**Finding the strain along [001] under uniaxial stress that gives Mn2CoPd (P4/mmm) the wanted density**

This search concerns Mn2CoPd (P4/mmm). We want the strain along [001] under uniaxial stress at which its density is 8.951 g/cm³, within 0.004 g/cm³. All runs use PBEsol in VASP. The available settings are -2, -1, 0, +1 and +2 %. No other values can be used.

Run 1 is at 0 %. We get 8.907 g/cm³. The current value is too low. Because stretching a crystal usually lowers its density, the next setting is -1 %. This run gives 8.930 g/cm³. A straight line through the last two points crosses the target near -1.9 %. The closest setting we can run is -2 %. It gives 8.953 g/cm³. This is within the tolerance, so the search ends.